To find the pressure at which Cd4HgSe4S (R3m) has a band gap of 0.43 eV (within 0.01 eV), calculations were run with PBE using SIESTA. Within this data set, results can only be looked up at 0, 2, 4 and 6 GPa.

The first setting tried is 4 GPa, and the result is 0.37 eV. The value is below the target, and a single run does not show the direction to take. A second run at 6 GPa gives 0.42 eV. This meets the target of 0.43 eV within the tolerance. The search took two runs in total.